In this exercise we ask at which share of In replaced by Al the lattice parameter a of ScIn3O6 (R3) reaches 5.1141 Å, within 0.0300 Å. We answer it with PBEsol calculations in VASP. Keep in mind that results can be obtained for 0, 33.3, 66.7 and 100 % only, so those are the settings we can check.

At 33.3 %, the first calculation gives 5.2950 Å. We are above the target and need a second point to find the direction. At 0 %, the result is 5.4636 Å. From the last two results, a straight line suggests about 69 %. So we try 66.7 %, the nearest available setting. The result is 5.1099 Å. This meets the target of 5.1141 Å within the tolerance, which took three runs in all.